# Locating a target elastic constant C13 among crystals that contain tin

The aim was to find which of 10 crystals that contain tin has an elastic constant C13 of 40.1 GPa to within 4.0 GPa. Candidates were calculated one after another with tblite 0.8.0 at the GFN1-xTB level. Values of the volume per atom are available from earlier calculations for all candidates and are collected in the following table.

```
candidate,volume per atom (Å³)
Si8Ge3Sn (P3m1),23.302
Si5SnN8 (I-4),10.915
Ge2Sn (P3m1),26.905
SiGe4Sn (P3m1),25.117
GeSnC12 (R3m),7.495
Ge5Sn7 (P3m1),29.632
Si5SnC6 (P3m1),11.588
Si5SnC6 (P31m),11.574
Si3Ge2Sn3 (R3m),26.450
Si7Sn (I-42m),22.914
```

Among crystals that contain tin, a larger volume per atom has been found in earlier results to go mostly with a lower elastic constant C13, and the selection was guided accordingly. A value of 47.2 GPa was obtained for the first candidate, Si8Ge3Sn. As the value was too high, SiGe4Sn was taken next because of its larger volume per atom of 25.117 Å³. A value of 42.7 GPa was obtained. This crystal matches the target of 40.1 GPa within the tolerance and was accordingly taken as the result of the search.